Which share of V replaced by W gives the wanted lattice parameter c for Ti3V2Si3 (P6_3/mcm)

To find the share of V replaced by W that gives Ti3V2Si3 (P6_3/mcm) a lattice parameter c of 4.9838 Å (within 0.0080 Å), I ran UPET with PET-MAD-S 1.6 at several settings. Keep in mind that the settings are limited to 0, 25, 50, 75 and 100 %.

The starting point was 0 %, which gave 4.9563 Å. The first run used a setting at one end of the range, and its value was too low. So only settings on one side are left. Next I tried 50 %. It gives 5.0194 Å. A linear estimate from the last two runs puts the target near 22 %. I used 25 %, the closest setting available. The result was 4.9871 Å. This lies within the tolerance of the target. The search took three runs.